The task is to find the biaxial strain in the (100) plane at which Ti2CoCu (P4/mmm) has a strain normal to the plane of -1.347 %, to within 0.300 %. The calculations use PBE in VASP 6.6.1. Only the following settings are available for runs: -2, -1, +1 and +2 %.

At -1 %, the starting point, the result is 1.376 %. Our current result is too high. We know that a crystal that is stretched in a plane usually gets thinner across it, and this tells us to move to +2 %. There the value is -2.820 %. A straight line through the last two runs reaches the target at about +0.9 %. The nearest available setting is +1 %, which gives -1.389 %. Since this is within the tolerance, the search is finished after three runs.